The aim is to find the biaxial strain in the (001) plane at which ScHf2Nb (Pmm2) has a mean nearest-neighbour distance of 2.9781 Å, to within 0.0040 Å. Each trial setting is calculated with PBEsol using GPAW. Runs are available at -3, -2, -1 and 0 % and at no other settings.

A first calculation at 0 % returns 3.0099 Å.

The value obtained so far is too high. Since stretching a crystal usually moves its atoms apart, the next run uses -2 %, which gives 2.9501 Å.

Fitting a straight line through the last two runs, we expect the target near -1.1 %. The closest setting available is -1 %, and there the result is 2.9787 Å.

This is within the tolerance, so the search is complete.